Exercise: which of 12 crystals of space group Fm-3m has a mean nearest-neighbour distance of 3.062 Å, within 0.040 Å? The mean nearest-neighbour distance is calculated with SevenNet-0 in SevenNet 0.13.0, one candidate at a time.

We start from the mean atomic mass, which is known for all candidates:

```
candidate,mean atomic mass (u)
Sr2TiBiO6,52.81
Li3As,23.94
HfTiGe2O6,46.76
Sr2NbInO6,47.90
Cs2LiLaBr6,89.11
RbLi2BiI6,106.97
Na2NbSbO6,35.66
K2GaCuCl6,42.42
Ca2TaAlO6,38.41
Li8I7Cl,61.20
Na3CoF6,24.19
SrRu2SnO6,50.45
```

To choose, we look at earlier results for crystals of space group Fm-3m. There, a larger mean nearest-neighbour distance mostly goes with a higher mean atomic mass.

We start with Li3As. The result is 2.650 Å. The value falls short of the target. Next is Sr2NbInO6, with a higher mean atomic mass, namely 47.90 u. The calculation gives 2.201 Å. For Sr2NbInO6 the value moved the wrong way. The rule of thumb fails here. The mean atomic mass alone does not decide the result. We continue. We are too low. A crystal with a higher mean atomic mass should help. Cs2LiLaBr6 has 89.11 u and gives 3.059 Å. This matches the target of 3.062 Å, so this crystal is the answer.